# The share of Te replaced by Se required for a chosen lattice parameter a in SnPbTe2 (P4/mmm)

We wish to determine the share of Te replaced by Se for which SnPbTe2 (P4/mmm) has a lattice parameter a of 4.55 Å, allowing a tolerance of 0.01 Å. Each trial is a calculation with PET-OMat-S, carried out in UPET. Only the settings 0, 25, 50, 75 and 100 % may be used for runs. Intermediate values are not accessible.

We begin at 0 %, which yields 4.59 Å. The first run was made at the extreme setting, and the value obtained is too high. Only settings on one side remain, so 25 % is taken next. It gives 4.54 Å. The result therefore meets the target within the tolerance. In total, two runs were needed. For reference, interpolation between the runs gives about 20.0 % as the setting for exactly 4.55 Å.